**Finding the share of Ni replaced by Pt that gives FeNi (R-3m) its desired mean nearest-neighbour distance**

The aim here is to find the share of Ni replaced by Pt at which FeNi (R-3m) attains a mean nearest-neighbour distance of 2.627 Å, to within 0.009 Å. The answer comes from calculations with PBE, run in the unnamed code. Within this study, a crystal can be computed at 0, 33.3, 66.7 and 100 % only.

The search begins at 100 %, where the result is 2.697 Å. Since the first run already used an extreme setting and its result came out too high, there was no choice about the direction of the next step. That step was 33.3 %, with a result of 2.564 Å. A straight line through the last two runs reaches the target at about 65 %. The nearest available setting is 66.7 %, which gives 2.622 Å. That is close enough to the target of 2.627 Å, so the search stops after three runs.